The aim is to find the pressure at which PbSe (rock salt) has a Poisson's ratio of 0.2663, to within 0.0040. I use PBE in Quantum ESPRESSO. The settings I can compute are limited to 0, 2, 4, 6 and 8 GPa.

At 0 GPa, the result is 0.2558. My first run used the setting at one end of the range, and its result came out too low. That leaves only settings on one side, so I ran 4 GPa next, which gives 0.2882. A straight line through the last two runs reaches the target at about 1.3 GPa. The nearest available setting is 2 GPa, which gives 0.2738. I stop here without a hit. The target, 0.2663, falls between the results for the adjacent settings 0 GPa and 2 GPa, and neither result is close enough. I record 2 GPa as the closest, with 0.2738, and a linear estimate of about 1.2 GPa for the point where 0.2663 would be reached.